# Searching films with (110) faces for a chosen ionisation energy

We want to find, among 15 films with (110) faces, a crystal whose ionisation energy is 7.7 eV, allowing 0.1 eV. The ionisation energy is calculated for one candidate after another with PW91 in GPAW 26.7.0. The structures used here were not relaxed with the same method. They had been relaxed earlier with PBEsol. From earlier calculations we already know the band gap of every candidate. They are collected here.

```json
[
  {"candidate": "BaCaTe2(110)", "crystal structure": "–", "film": "10 Å, Ca at the surface", "band gap (eV)": 1.574},
  {"candidate": "Be3Te2S(110)", "crystal structure": "–", "film": "12 Å, S at the surface", "band gap (eV)": 1.594},
  {"candidate": "BN(110)", "crystal structure": "zinc blende", "film": "6.4 Å", "band gap (eV)": 2.261},
  {"candidate": "Ga2InN3(110)", "crystal structure": "Cmc2_1", "film": "9.9 Å", "band gap (eV)": 1.106},
  {"candidate": "InAlSb2(110)", "crystal structure": "I-42d", "film": "9.0 Å", "band gap (eV)": 0.803},
  {"candidate": "BiVO4(110)", "crystal structure": "I4_1/amd", "film": "5.2 Å", "band gap (eV)": 3.143},
  {"candidate": "Be3Te2Se(110)", "crystal structure": "–", "film": "12 Å, Se at the surface", "band gap (eV)": 1.675},
  {"candidate": "CdS(110)", "crystal structure": "zinc blende", "film": "4.2 Å", "band gap (eV)": 2.060},
  {"candidate": "K3Sb(110)", "crystal structure": "Fm-3m", "film": "11.9 Å", "band gap (eV)": 0.406},
  {"candidate": "BaPbTe2(110)", "crystal structure": "–", "film": "10 Å, Pb at the surface", "band gap (eV)": 0.853},
  {"candidate": "Pb2SeS(110)", "crystal structure": "P4/mmm", "film": "9.0 Å", "band gap (eV)": 0.611},
  {"candidate": "CdTe(110)", "crystal structure": "zinc blende", "film": "13.8 Å", "band gap (eV)": 1.239},
  {"candidate": "BaSrO2(110)", "crystal structure": "P4/mmm", "film": "10.7 Å", "band gap (eV)": 1.899},
  {"candidate": "Be3Te2O(110)", "crystal structure": "–", "film": "12 Å, O at the surface", "band gap (eV)": 0.684},
  {"candidate": "In2PN(110)", "crystal structure": "–", "film": "8 Å, N at the surface", "band gap (eV)": 0.214}
]
```

For films with (110) faces, earlier results suggest that where the band gap is larger, the ionisation energy is mostly higher as well. That points us toward the next candidate.

First we calculate Pb2SeS(110) and obtain 4.3 eV.

Too low. The next candidate, BiVO4(110), has a larger band gap of 3.143 eV and gives 7.7 eV.

The search is complete after two runs, since this crystal meets the requirement.